This search covers 16 crystals that contain tantalum. The target density is 6.17 g/cm³, within 0.30 g/cm³. Candidates are calculated one after the other with MACE-MPA-0 in MACE. Known mean atomic mass of the candidates:

\begin{tabular}{lrr}
\hline
candidate & structure & mean atomic mass (u) \\
\hline
Ta2Nb2Mo2C3 & C2/m & 86.18 \\
Sc3Ta3Al2N2 & Amm2 & 75.97 \\
TiTaN2 & Pmm2 & 64.21 \\
KTi2TaO6 & P4mm & 41.18 \\
Ta2Pb4O9 & P-3m1 & 88.98 \\
TaAl2Cu & I-4m2 & 74.61 \\
ZrTa2NbSi3Ge & Pm & 87.86 \\
TaSbP2O10 & P4mm & 37.47 \\
Ta3NbC4 & P-6m2 & 85.47 \\
Ba2LuTaO6 & P4/mmm & 72.66 \\
Ta2O5 & Cm & 63.13 \\
NaLiTaNbS6 & R3 & 49.61 \\
Zr3TaSi4 & Pm & 70.87 \\
YTaGe2 & Pmc2\_1 & 103.78 \\
Ca2TaBiO6 & Fm-3m & 56.61 \\
TaReB & Fmmm & 125.99 \\
\hline
\end{tabular}

Earlier data on crystals that contain tantalum: mean atomic mass and density mostly rise together. So a higher mean atomic mass points to a higher density. This guides the selection.

1. First candidate: NaLiTaNbS6. Its density comes out at 3.90 g/cm³.
2. The last result is too low, so the search moves to a higher mean atomic mass. Ta2O5 (63.13 u) gives 7.93 g/cm³.
3. A straight line through the last two results puts the target at a mean atomic mass of about 57.23 u. Of the candidates left, Ca2TaBiO6 comes nearest with 56.61 u, and it gives 5.99 g/cm³.

It matches 6.17 g/cm³ within the tolerance. The search ends with this crystal.